### Which of the crystals that contain lithium has the wanted volume per atom?

The question here is which of 9 crystals that contain lithium reaches a volume per atom of 17.031 Å³, give or take 0.500 Å³. We calculated the volume per atom one candidate at a time, using PET-OMAD-S in UPET 0.3.1. We already have the mean atomic mass for all candidates. It is given in the following table.

| candidate | mean atomic mass (u) |
|---|---|
| Li2BC2 (I4/mmm) | 10 |
| LiGaSeS (Cm) | 47 |
| RbLiH2 (P4/mmm) | 24 |
| Li2VO2F (C2/m) | 19 |
| LiSi2C4 (Amm2) | 16 |
| LiIn2Ge (F-43m) | 77 |
| Li3MgAl4 (P-4m2) | 19 |
| LiScAl6 (Fm-3m) | 27 |
| LiInSe (P4/mmm) | 67 |

Among crystals that contain lithium, earlier results show that a larger volume per atom is mostly found where the mean atomic mass is higher. This guided our choice.

For LiGaSeS, our first candidate, we get a volume per atom of 21.215 Å³. The result is too high. LiScAl6, with a mean atomic mass of 27 u, is a candidate with a lower mean atomic mass, and it gives 16.575 Å³. That is close enough, so this is the one.